A search over the pressure for a target lattice parameter c of Si2Ge2SnC (P3m1)

I ask at which pressure the lattice parameter c of Si2Ge2SnC (P3m1) reaches 18.859 Å, within 0.030 Å, and answer this with r2SCAN calculations in GPAW. For this question I was limited to 0, 5, 10 and 15 GPa.

The initial run at 5 GPa gives a value of 18.615 Å. At this point my result was too low. It is known that pressure usually shortens the lattice parameters, so the next setting I chose was 0 GPa, and it yielded 18.874 Å. This matches the target of 18.859 Å within the tolerance, so I stopped the search after two runs.